This section identifies which of 12 crystals of space group P-4m2 has a bulk modulus of 83.89 GPa, within 4.00 GPa. We calculated candidates one by one with PET-OMAD-S in UPET 0.3.1.

For each candidate, the volume per atom is known from earlier calculations, as shown in the following table.

```
candidate    volume per atom (Å³)
Ti2ZnCuSi4                 13.553
TiNbAl4Cu2                 14.761
LaY3Al8                    20.243
ZnCuS2                     18.017
Ga2AsP                     21.369
MgCd3Te4                   34.024
GaInP2                     22.669
ZnCdTe2                    31.018
AlInP2                     22.765
Al3InSb2As2                27.252
SiPb3                      35.291
InB3P4                     14.259
```

The choice of candidates followed a trend from earlier results for crystals of space group P-4m2. In these, the bulk modulus mostly falls as the volume per atom rises.

1. The first calculation, for MgCd3Te4, gives 38.81 GPa.
2. To raise the result, we chose AlInP2, whose volume per atom is smaller (22.765 Å³). This gives 73.48 GPa.
3. A linear estimate places the target near a volume per atom of 19.384 Å³. The closest remaining candidate is LaY3Al8, with 20.243 Å³, which gives 71.90 GPa.
4. For LaY3Al8, the value went the wrong way. The volume per atom alone does not decide the result. To raise the result, we chose ZnCuS2, whose volume per atom is smaller (18.017 Å³). This gives 81.20 GPa.

This is the crystal that was sought.